## Which of the crystals of space group Pmm2 has the wanted minimum optical phonon frequency

Which of 12 crystals of space group Pmm2 reaches a minimum optical phonon frequency of 99.1 cm⁻¹, within 2.0 cm⁻¹? PET-OMat-S calculations in UPET 0.3.1 test one candidate at a time. Earlier calculations already provide the bulk moduli of the candidates, shown here:

```
candidate	bulk modulus (GPa)
Zn3HgSe2S2	57
Sc2HfNbAg4	96
TiNbAl2Ru4	184
Al4SbAsP2	68
Nb4Zn3Al6Si3	129
TaNb3Sb2As2	143
Cu3AsP	86
Fe2CoNi3Pt2	130
Co3Ni2Ru3	206
Al4Bi2SbP	49
Ga3InSbAs3	51
Hf2Ti3W3Si8	155
```

Earlier results for crystals of space group Pmm2 show that a higher bulk modulus mostly goes with a higher minimum optical phonon frequency, which guides the choice.

Cu3AsP comes first. Its minimum optical phonon frequency is 75.6 cm⁻¹. To go up, the next choice is Fe2CoNi3Pt2, whose bulk modulus of 130 GPa is higher. It gives 98.1 cm⁻¹. With 98.1 cm⁻¹, Fe2CoNi3Pt2 meets the target of 99.1 cm⁻¹ after two runs.